**Locating a target effective hole mass among crystals of four elements**

For a set of 13 crystals of four elements, a candidate with an effective hole mass of 1.87 mₑ, within 0.09 mₑ, was sought. The calculations were performed with CP2K 2026.2 and PBE, one candidate at a time. The crystal structures had been relaxed beforehand with r2SCAN. Values of the minimum direct gap are available from earlier calculations for all candidates and are collected in the following table.

```
candidate    structure  minimum direct gap (eV)
ZrHfGe2O6         Amm2                      3.1
Ba2ZrHfO6        Fm-3m                      3.3
BaZr2PbO6         Cmcm                      3.3
Sr3HfTi2O9      P4/mmm                      2.2
MgSiSnO5          Amm2                      2.7
Mg3Pb3Se4S2       P4mm                      1.1
ZrSnPb2Se6          Cm                      0.9
GaB2PN2           P3m1                      0.8
YScBN3              Pm                      1.0
LiScAg2Cl6       Fm-3m                      1.7
CaHf2SnO6         Amm2                      3.3
Mg2TiGeO6           Cc                      3.8
LuHf2TaO8          I-4                      4.0
```

Earlier results for crystals of four elements show that those with a larger minimum direct gap mostly have a larger effective hole mass. This trend was used to guide the choice of candidates.

Initially, BaZr2PbO6 was calculated, and its effective hole mass was found to be 0.73 mₑ. The value being below the target, the next candidate was LuHf2TaO8, which has a larger minimum direct gap (4.0 eV). It gave 1.90 mₑ. This crystal matches the target of 1.87 mₑ within the tolerance and was accordingly taken as the result of the search.